Matching a required minimum direct gap within crystals of space group R3m

Which of 13 crystals of space group R3m has a minimum direct gap of 1.49 eV within 0.20 eV? Candidates are calculated one at a time with PBE in GPAW. The crystal structures were relaxed beforehand with a different method, PBEsol. The mean atomic mass of each candidate is already known and is listed below.

```
candidate    mean atomic mass (u)
RbLiTa2O6                      55
GeSe                           76
Si3CO8                         19
MgPbTeSe                      110
AlGaSbP                        62
K2TaNbO6                       45
HfFe2MoSb2                    105
CaHfO2F2                       48
ScAgPt3O8                      67
NaBiSeS                        86
Cs2TiBr3Cl3                    73
CaHf2PbO6                      70
CdZnS2                         60
```

The choice of candidate follows a trend seen in earlier results for crystals of space group R3m. There, a higher mean atomic mass mostly comes with a smaller minimum direct gap.

First run: CaHfO2F2, giving 4.70 eV. To bring the value down, a crystal with a higher mean atomic mass is taken: HfFe2MoSb2, at 105 u. Its result is 0.45 eV. A straight line through the last two results places the target at a mean atomic mass of about 91 u. Of the remaining candidates, NaBiSeS is nearest, at 86 u, and gives 1.48 eV. This crystal meets the target of 1.49 eV within tolerance. The search ends after three runs.